Screening crystals that contain beryllium for a given density

The aim is to find, among 10 crystals that contain beryllium, one with a density of 5.94 g/cm³, to within 0.10 g/cm³. Candidates are calculated one after another with SevenNet-0, using SevenNet. We already have the mean atomic mass for all candidates, as listed here.

```
candidate   structure  mean atomic mass (u)
Be3AlBi2P       P-6m2                  71.9
Be4Te3O         P-43m                  54.4
BeS          wurtzite                  20.5
Li2Be2GeS        P4mm                  22.8
Be7HgTe2S6       P3m1                  44.5
MnBe12         I4/mmm                  12.5
Be3HgS4            Cm                  44.5
Be2SeS          P-4m2                  32.3
Be4CdCu         F-43m                  35.3
Be3HgSeS3        P3m1                  50.3
```

Earlier results for crystals that contain beryllium show that those with a higher mean atomic mass mostly have a higher density. This guides the choice of the next candidate.

1. First calculated: Be7HgTe2S6, giving 4.16 g/cm³.
2. The value falls short, so the next choice is Be3AlBi2P, with a higher mean atomic mass of 71.9 u. It comes out at 6.00 g/cm³.

That matches the target 5.94 g/cm³ within the tolerance, and the search ends after two runs.